Goal: pick, from 12 films that contain gallium, a crystal with a surface energy of 1.04 J/m² within 0.08 J/m². The surface energy comes from PBE runs in VASP 6.6.1, one candidate at a time. Earlier calculations give the mean nearest-neighbour distance of each candidate, as listed below.

```
candidate,crystal structure,film,mean nearest-neighbour distance (Å)
GaInO3(0001),R-3,19.1 Å,2.01
Ga2InSb2As(11-20),P3m1,6.6 Å,2.62
Al3Ga2Sb3As2(010),Cm,6.4 Å,2.56
Al2Ga(001),I4/mmm,17.6 Å,2.86
Al4GaN5(100),C2/m,16.8 Å,1.97
GaPO4(100),I-4,10.0 Å,1.60
GaAs(110),zinc blende,4.1 Å,2.43
Sc5GaN6(100),C2/m,20.3 Å,2.20
AlGa2N3(10-10),P-3m1,5.2 Å,1.89
GaIn2N3(100),I-4m2,3.4 Å,1.97
Al3GaAs3P(010),Cm,4.0 Å,2.37
AlGaInAs3(11-20),P3m1,4.2 Å,2.46
```

Earlier results for films that contain gallium show that a larger mean nearest-neighbour distance mostly goes with a lower surface energy. This guides the choice of the next candidate. The search begins with AlGaInAs3(11-20). Its surface energy comes out at 0.42 J/m². To raise the value, we pick a crystal with a smaller mean nearest-neighbour distance, Sc5GaN6(100) at 2.20 Å. It gives 1.06 J/m². This crystal meets the target of 1.04 J/m², so the search ends after two runs.